Question: at which strain along [0001] under uniaxial stress does the volume per atom of ScInN2 (P3m1) reach 14.33 Å³, within 0.01 Å³? Answered by calculations with PBEsol in VASP. The calculations can be done at -3.6, -2.4, -1.2 and 0 % and at no other settings.

Initial setting 0 %. Result: 14.52 Å³. The value is too high. Stretching a crystal usually gives it more volume, so the search moves to -2.4 %, which gives 14.40 Å³. A linear estimate gives about -3.8 %. Run at -3.6 %, nearest possible: 14.33 Å³. That meets the target 14.33 Å³ within tolerance. Search stopped after three runs.

Below is a list of each run from first to last.

| strain (%) | volume per atom (Å³) |
|---|---|
| 0 | 14.52 |
| -2.4 | 14.40 |
| -3.6 | 14.33 |